For SiO2 (P3_121), we searched for the biaxial strain in the (0001) plane yielding a maximum zone-centre phonon frequency without LO shift of 1151.05 cm⁻¹ within 0.70 cm⁻¹, with each run calculated at the PBEsol level in VASP 6.6.1. Runs can be carried out only at -1.5, 0, +1.5 and +3 %, with no intermediate settings.

Starting at −1.5 %, we obtain 1136.35 cm⁻¹.
With the first run placed at one end of the range of settings and its result too low, all remaining candidates lie on a single side. Among them, +1.5 % comes next, and it gives 1145.23 cm⁻¹.
The linear estimate based on the last two runs is about +3.5 %, and the closest setting that can be used, +3 %, gives 1150.76 cm⁻¹.
With this result inside the tolerance, the search stops, having taken three runs in total.